Target: a band gap of 0.94 eV ± 0.10 eV. Candidates: 12 crystals that contain gallium. Method: PBE, GPAW, one candidate per run. No relaxation was performed at this stage. The structures had already been relaxed with PBEsol. The candidates with their known mean atomic mass are as follows.

<table>
<tr><th>candidate</th><th>mean atomic mass (u)</th></tr>
<tr><td>GaSbAs2 (Cm)</td><td>85.33</td></tr>
<tr><td>ScAlGa2O6 (Cm)</td><td>30.74</td></tr>
<tr><td>GaAgSeO (R3m)</td><td>68.14</td></tr>
<tr><td>Al2GaB3N6 (Cm)</td><td>20.01</td></tr>
<tr><td>AlGa7SbAs5P2 (Pm)</td><td>67.09</td></tr>
<tr><td>Ga2Pt (antifluorite)</td><td>111.51</td></tr>
<tr><td>Al2GaIn3P6 (P3m1)</td><td>54.50</td></tr>
<tr><td>GaSbAsP (R3m)</td><td>74.34</td></tr>
<tr><td>Cr3Ga (Pm-3n)</td><td>56.43</td></tr>
<tr><td>GaAlP2 (Pmn2_1)</td><td>39.66</td></tr>
<tr><td>ScGaN2 (R-3m)</td><td>35.67</td></tr>
<tr><td>Sc2GaInS6 (P-6m2)</td><td>46.68</td></tr>
</table>

The choice is guided by earlier results for crystals that contain gallium: in most of them, a higher mean atomic mass is accompanied by a smaller band gap.

1. Candidate 1: Al2GaB3N6. Result: 4.20 eV.
2. Too high. Moving to a higher mean atomic mass, the search takes GaSbAsP, whose mean atomic mass is 74.34 u, and obtains 0.00 eV.
3. Estimate (straight line through the last two results): mean atomic mass about 62.18 u. Nearest remaining: AlGa7SbAs5P2 (67.09 u). Result: 0.33 eV.
4. Joining the two latest results by a straight line places the target near a mean atomic mass of 53.69 u. Al2GaIn3P6, with 54.50 u, is the nearest remaining candidate and yields 0.90 eV.

This crystal meets the target of 0.94 eV, which concludes the search after four runs.